Target band gap in crystals of space group R3

The search looks among 13 crystals of space group R3 for one with a band gap of 2.757 eV ± 0.100 eV. Candidates are calculated one by one with TPSS in VASP. The geometries come from a prior relaxation with PBE. The mean atomic mass of each candidate, known beforehand, is listed here.

```
candidate  mean atomic mass (u)
MgCdSn2O6                  47.0
Li2TaNbO6                  38.4
GaIn3O6                    51.0
Li2TaNbS6                  48.0
HfZn2SiO6                  43.3
Hf3W3BiSb                 177.2
HfZn2SnO6                  52.4
Al3InO6                    29.2
ScGaIn2O6                  44.0
V2AgSbO6                   42.8
Li2TaAsO6                  36.6
Ti2AgSbO6                  42.1
Co4SiGe3                   60.2
```

Earlier results show a trend for crystals of space group R3. Those whose mean atomic mass is higher mostly have a smaller band gap, and this guides the selection.

1. For V2AgSbO6, the first candidate, the band gap comes out at 0.000 eV.
2. Below target, so the search moves to Li2TaAsO6, with a lower mean atomic mass (36.6 u), and obtains 2.825 eV.

The calculation for Li2TaAsO6 gives 2.825 eV, which meets the target. In total, two runs were needed.